### Biaxial strain in its plane needed for the target mean nearest-neighbour distance of NbCoTe2 (single layer)

The task is to find the biaxial strain in its plane giving NbCoTe2 (single layer) a mean nearest-neighbour distance of 2.5383 Å, to within 0.0004 Å. Runs are done with r2SCAN in the unnamed code. Only the settings -2, -1, 0, +1 and +2 % are available for runs.

We start at -2 % and obtain 2.5146 Å. The value so far is too low. Since stretching a crystal usually moves its atoms apart, the next run used 0 %, which gave 2.5369 Å.

The step helped but fell short, so we go further, to +1 %, which gives 2.5385 Å. The target, 2.5383 Å, is met within tolerance. Search complete. Exactly 2.5383 Å would follow at about +0.88 %, interpolating between the runs.